# Finding a target Young's modulus in crystals of space group Pmm2

Among 13 crystals of space group Pmm2, we look for a Young's modulus of 40 GPa within 4 GPa. Candidates are run one after another, with PBE in GPAW.

We already have the mean nearest-neighbour distance of every candidate from earlier calculations. The table shows them.

| candidate | mean nearest-neighbour distance (Å) |
|---|---|
| Zn2Cd2Te2SeS | 2.5530 |
| SrTi2PbO6 | 1.9957 |
| Al4As3P | 2.4382 |
| AlBSbAs | 2.3090 |
| SiGe | 2.4051 |
| AlInSbP | 2.5471 |
| CaMgAsI | 2.7577 |
| Cd4Te2SeS | 2.6814 |
| CaCdSeS | 2.6526 |
| SiGeSn2 | 2.5864 |
| CdHgSeS | 2.6102 |
| GaInSbAs | 2.6247 |
| Al4SbAs3 | 2.5108 |

In crystals of space group Pmm2, a lower Young's modulus mostly goes with a larger mean nearest-neighbour distance, according to earlier results. This guides the search.

The search begins with Zn2Cd2Te2SeS. The result is 50 GPa. Since the result is too high, the next candidate has a larger mean nearest-neighbour distance: CdHgSeS, at 2.6102 Å, giving 41 GPa. This is the crystal we wanted. We stop here.